Here the task is to find which share of Co replaced by Pt gives Co5Ru2Si2Ge2 (P3m1) a volume per atom of 13.3 Å³, within 0.1 Å³, and MACE-MPA-0 calculations in MACE do the work. Now, runs can be done at 0, 20, 60, 80 and 100 %, but not at any other setting.

The first run is at 0 %, and it comes out at 12.8 Å³. An extreme setting was tried first, and its value is too low. The search therefore moves to the remaining side, starting with 20 %, which yields 13.3 Å³. So we have hit the target of 13.3 Å³ within the tolerance, and it took two runs in total.